The thickness of a film with (110) faces at which LiInO (P4/mmm) reaches a target work function

The question here is which thickness of a film with (110) faces gives LiInO (P4/mmm) a work function of 4.069 eV, to within 0.020 eV. Calculations with PBE, run in VASP, are used to answer it. Calculations are available only at the following settings: 4.3, 6.4, 8.6 and 10.7 Å.

The first run, at 6.4 Å, gives 3.823 eV. The result falls short of the target. With only one run the direction is unclear, so 8.6 Å is tried as a second point and gives 3.936 eV. The direction was right and the step too short, so 10.7 Å is tried next and yields 4.075 eV. At 10.7 Å, with 4.075 eV, the target is met, after three runs in total.